**Searching among crystals that contain sulfur for a chosen minimum direct gap**

Among 8 crystals that contain sulfur, we look for one whose minimum direct gap is 2.30 eV, to within 0.06 eV. Each candidate is calculated separately with HSE06@PBE, using GPAW. We take the crystal structures as relaxed earlier with r2SCAN. The table below lists the mean atomic mass of each candidate, which is already known.

```
candidate,structure,mean atomic mass (u)
Pb2SeS,Pmn2_1,131
NaS,P6_3/mmc,28
Zn2CdSn3Se3S3,P31m,78
Zn6TeSe3S2,P2,68
Pb6SeS5,C2/m,124
ZnHgS2,Cm,83
Zn5HgSe2S4,Cm,68
CaSO4,Cmcm,23
```

Earlier results for crystals that contain sulfur show that those with a higher mean atomic mass mostly have a smaller minimum direct gap. We use this to guide the choice of candidates.

We begin with Zn2CdSn3Se3S3, which gives 1.62 eV.

The result is below the target. We therefore choose a candidate with a lower mean atomic mass, namely Zn6TeSe3S2 at 68 u, and obtain 1.25 eV.

The calculation for Zn6TeSe3S2 moved away from the target. This shows that the mean atomic mass is not the only thing that counts, and we continue. Since the value is too low, the next candidate should have a lower mean atomic mass. We take NaS, with 28 u, which gives 2.30 eV.

Since this falls within the tolerance, this crystal is the answer, found after three runs.